Searching over strain along [100] under uniaxial stress for a target volume per atom in Sr2NbAlO6 (P4/mmm)

The aim here is to find the strain along [100] under uniaxial stress that gives Sr2NbAlO6 (P4/mmm) a volume per atom of 11.873 Å³, within 0.007 Å³. I ran the calculations with PET-OMAD-S in UPET. The available settings are -0.75, 0, +0.75 and +1.5 %. No runs are possible between or beyond these values.

I began with a run at 0 % and got 11.922 Å³.

At this point the result was too high. It is known that stretching a crystal usually gives it more volume, and that told me which side to search on. The next setting was -0.75 %, with a result of 11.874 Å³.

Since this lies within the tolerance, no further runs were needed. The search took two runs in total.